Among 13 crystals that contain silicon, we look for a maximum zone-centre phonon frequency without LO shift of 958.36 cm⁻¹, within 20.00 cm⁻¹, by computing one candidate at a time with PBE in CP2K.

For each candidate, the mean nearest-neighbour distance is known from earlier calculations, as the following table shows.

| candidate | mean nearest-neighbour distance (Å) |
|---|---|
| SiC (Pmma) | 1.764 |
| Sc3AlSi (Pm-3m) | 2.693 |
| SiSnC (Cm) | 2.061 |
| Pd2SiGe (Pmn2_1) | 2.502 |
| Ti2Pt2SiGe (P-4m2) | 2.567 |
| Si2Pb (I-4m2) | 2.553 |
| Si2SnC (Pmm2) | 2.119 |
| TiSi2SnO8 (Immm) | 1.850 |
| CoIr2Si6 (I4/mmm) | 2.401 |
| Pt3IrSi4 (Pm) | 2.426 |
| HfSi2 (I4/mmm) | 2.676 |
| TiNbSi2 (Pmmm) | 2.606 |
| Pt2Si3 (P-3m1) | 2.497 |

The choice of candidates follows a trend seen in earlier results for crystals that contain silicon. In these, a larger mean nearest-neighbour distance usually comes with a lower maximum zone-centre phonon frequency without LO shift.

For TiSi2SnO8, the first candidate, the calculation gives 811.63 cm⁻¹. A smaller mean nearest-neighbour distance should raise the result, so we calculate SiC, with 1.764 Å, and find 966.50 cm⁻¹. This makes it the crystal sought, and the search stops here.